For In2TeSe (P-6m2), the aim is to find the biaxial strain in the (0001) plane at which the volume per atom comes to 33.8 Å³ within 0.1 Å³. Calculations with rev-vdW-DF2, carried out in VASP, settle the matter. Runs are possible at no settings other than 0, +1.5, +3 and +4.5 %, so the question can be answered only to within the spacing of this set.

We begin at 0 %, where the calculation gives 33.2 Å³.

It is known that stretching a crystal usually gives it more volume. With the current value too low, this fixes the side on which the search must continue, and the run with +1.5 % returned 33.8 Å³. This lies within the tolerance, and the search ends here.